We want to find the biaxial strain in the (010) plane at which Cd3PbTe2Se2 (Pm) has a mean nearest-neighbour distance of 2.7783 Å, give or take 0.0010 Å. To get there we run SevenNet-l3i5 calculations in SevenNet 0.13.0. The settings we can run are -2.4, -1.6, -0.8 and 0 %, and those are the only ones available to us.

At 0 %, our first calculation comes out at 2.7858 Å. The result is too high. It helps to recall that stretching a crystal usually moves its atoms apart. Following that, we try -1.6 %, which gives 2.7716 Å. Putting a straight line through the last two results puts the target at roughly -0.85 %. The closest setting is -0.8 %, and there we get 2.7785 Å. This is close enough to 2.7783 Å, and we can stop after three runs.